## A target density among crystals of four elements

We look for a density of 8.5 g/cm³, within 0.3 g/cm³, among 16 crystals of four elements. One crystal is calculated at a time. The method is PBEsol, and the program is the unnamed code.

The table below gives the known mean atomic mass of every candidate.

```
candidate    structure  mean atomic mass (u)
La2TiRuO6       P4/mmm                  52.3
SrMg2AlIn         I4mm                  55.6
ZrTi2Cr2N5         R3m                  36.1
ZrSi3Ge2C2        P3m1                  43.1
CuAg2Pd3Sn2       Pmm2                 104.5
Al2InB2N5          R3m                  26.0
CaHf2PbO6       P4/mmm                  70.0
Hf2TaC2N         P-3m1                  96.0
In2B3As2P3         R3m                  50.5
MnFe2Co3Ni6       Pmm2                  58.0
MgCd2NiO4         P3m1                  46.5
Al2InBiAs2        P3m1                  87.9
Zn2AlCuS4        I-42m                  43.7
TiTaV2Ge2         P4mm                  79.3
CoNi2Pd4Pt         R3m                  99.6
LuYNi2Sb2        P-4m2                 104.1
```

Candidates are chosen with one trend in mind. In earlier results for crystals of four elements, those with a higher mean atomic mass mostly show a higher density.

First, CoNi2Pd4Pt is calculated. It gives 12.5 g/cm³.

The result is above the target. The next candidate should have a lower mean atomic mass. That is CaHf2PbO6, at 70.0 u, which gives 8.5 g/cm³.

The result is within the tolerance of the target. This crystal is the answer, found after two runs.